Among 9 point defects in crystals that contain aluminium, the one with a substitution energy of 1.2 eV, within 0.3 eV, is sought. The substitution energy is calculated for one candidate at a time, with SevenNet-l3i5 in SevenNet.

For each candidate, change in volume per atom has already been calculated. The results are given in the table.

```json
[
  {"candidate": "AlFeCo2", "crystal structure": "Heusler", "defect": "Ga-doped, cell of 32 atoms", "change in volume (%)": 0.22},
  {"candidate": "Al2InN3", "crystal structure": "P3m1", "defect": "Ge-doped, cell of 36 atoms", "change in volume (%)": 0.60},
  {"candidate": "AlTlF4", "crystal structure": "I4/mcm", "defect": "Zn-doped, cell of 24 atoms", "change in volume (%)": 3.48},
  {"candidate": "AlN", "crystal structure": "P6_3/mmc", "defect": "O-doped, cell of 48 atoms", "change in volume (%)": -0.05},
  {"candidate": "TiNbAl6", "crystal structure": "Cmmm", "defect": "Mo-doped, cell of 32 atoms", "change in volume (%)": -0.98},
  {"candidate": "Al2SbAs", "crystal structure": "P-4m2", "defect": "S-doped, cell of 32 atoms", "change in volume (%)": -0.75},
  {"candidate": "Zn2Al3GaO8", "crystal structure": "R-3m", "defect": "Mg-doped, cell of 28 atoms", "change in volume (%)": -0.02},
  {"candidate": "Mg3AlGaO6", "crystal structure": "R3m", "defect": "Cl-doped, cell of 44 atoms", "change in volume (%)": 4.00},
  {"candidate": "VAl2Fe4W", "crystal structure": "P4/mmm", "defect": "Zn-doped, cell of 32 atoms", "change in volume (%)": 0.82}
]
```

The choice is guided by earlier results for point defects in crystals that contain aluminium. In these, a larger change in volume per atom mostly went with a higher substitution energy.

1. For Zn-doped AlTlF4, taken first, a substitution energy of 6.2 eV is found.
2. The value is too high. The next candidate, Ge-doped Al2InN3, has a smaller change in volume per atom (0.60 %). For it, 2.4 eV is obtained.
3. A straight line through the last two results puts the target at a change in volume per atom of about -0.31 %. Of the crystals left, O-doped AlN comes nearest, with -0.05 %. It gives -1.1 eV.
4. The target is placed at a change in volume per atom of about 0.38 % by a straight line. The nearest candidate left is Ga-doped AlFeCo2, with 0.22 %. It gives 0.6 eV.

The search ends without a match. From the results so far and the search rule, the wanted crystal should have a change in volume per atom between 0.22 % and 0.60 %. No untried candidate falls in this range. The closest result was obtained for Ga-doped AlFeCo2, at 0.6 eV.